Which of 9 crystals of space group Imma that contain oxygen has a band gap of 3.9 eV, within 0.1 eV? The band gap is calculated with PBEsol in FLEUR, one candidate at a time.

The table gives the mean atomic mass, already known, for every candidate.

| candidate | mean atomic mass (u) |
|---|---|
| MgZnSnO4 | 38.91 |
| MgAlGaO4 | 26.43 |
| LaLuO3 | 72.38 |
| YAlO3 | 32.78 |
| BaPbO3 | 78.51 |
| InGaZnO4 | 44.85 |
| BaSnO3 | 60.81 |
| LaAlO3 | 42.78 |
| Co2CuS2O2 | 39.65 |

For crystals of space group Imma that contain oxygen, earlier results link a higher mean atomic mass mostly to a smaller band gap. The search uses this to choose candidates. Starting with BaPbO3 gives 0.3 eV. Since the value is too low, the search moves to a lower mean atomic mass: LaAlO3 (42.78 u), giving 3.7 eV. The last two results, joined by a straight line, reach the target at a mean atomic mass of about 40.68 u. Of the remaining crystals, Co2CuS2O2 with 39.65 u is closest. It gives 0.0 eV. Contrary to the rule of thumb, the value for Co2CuS2O2 departs from the target. Other factors than mean atomic mass matter, and the search goes on. To bring the value up, MgAlGaO4 with a lower mean atomic mass (26.43 u) is calculated next: 3.9 eV. With the result inside the tolerance of the target, this crystal is the one sought. The search took four runs.